Using PBE in VASP, we calculate the volume per atom of Ba2TiRuO6 (P4/mmm) at several values of the pressure until it reaches 13.047 Å³, within 0.030 Å³. Calculations are available only at 0, 2, 4 and 6 GPa, so the answer has to be chosen from among these settings.

A first calculation at 0 GPa yields 13.111 Å³. The result up to now is too high. It is known that pressure lowers the volume per atom, so the setting should be changed in that sense, and we therefore try 4 GPa, obtaining 12.810 Å³. With the target between the values at 0 GPa and 4 GPa, a run at 2 GPa in between is the natural next step. It yields 12.956 Å³. The target of 13.047 Å³ lies between the results for 0 GPa and 2 GPa, which are neighbouring settings, yet neither result is within the tolerance. The closer of the two is 0 GPa, with 13.111 Å³, and a straight line between the two results reaches the target at about 0.8 GPa.